The exercise asked at which pressure the volume per atom of ThBi2 (P4/nmm) reached 29.800 Å³, within 0.100 Å³. Calculations with PBEsol in the unnamed code were used to answer it. Runs could be carried out only at 0, 1, 2 and 4 GPa, so the search was restricted to these settings.

At 1 GPa, the first calculation gave 30.543 Å³. Given a value that was too high, and given that pressure lowers the volume per atom, the search moved to 4 GPa. The calculation returned 29.437 Å³. With the target between the values at 1 GPa and 4 GPa, the next setting was 2 GPa, in between. It gave 30.149 Å³. No setting met the target. The results for 2 GPa and 4 GPa, two neighbouring settings, bracketed 29.800 Å³, but both lay outside the tolerance. The nearest was 2 GPa at 30.149 Å³, and linear interpolation between them put the target at roughly 3.0 GPa.

The table below lists every run described above, in the order in which it was carried out.

```
pressure (GPa)  volume per atom (Å³)
1                             30.543
4                             29.437
2                             30.149
```